We seek the biaxial strain in the (0001) plane at which TiSiC2 (P3m1) has a minimum optical phonon frequency of 190.2 cm⁻¹, within 1.0 cm⁻¹. The calculations use PBE in VASP. The available settings are -2, -1, 0, +1 and +2 %. No others can be used.

A run at 0 % comes first. It returns 196.9 cm⁻¹. This is too high. One run does not show which way to go. A second run at +1 % gives 202.4 cm⁻¹. The linear estimate from the last two runs is about -1.2 %. We run the nearest setting, -1 %. The result is 190.7 cm⁻¹. The target of 190.2 cm⁻¹ is met within the tolerance. The search stops here.

Below is the complete list of runs, in the order in which they were done.

```
strain (%)  min. optical phonon at Γ (cm⁻¹)
0                                     196.9
1                                     202.4
-1                                    190.7
```